### Which pressure gives Ti4CN3 (Pmmm) the wanted change in volume per atom

This search finds the pressure that gives Ti4CN3 (Pmmm) a change in volume per atom of -2.34 %, within 0.20 %. Each run is a GFN1-xTB calculation in tblite. Calculations are available only at 3, 6, 9 and 12 GPa.

Starting at 12 GPa, the value is -4.46 %. Since the first run sat at the edge of the available settings and fell short of the target, the search can move in one direction only. 6 GPa comes next and yields -2.35 %. The value falls within the tolerance, and no further runs are needed.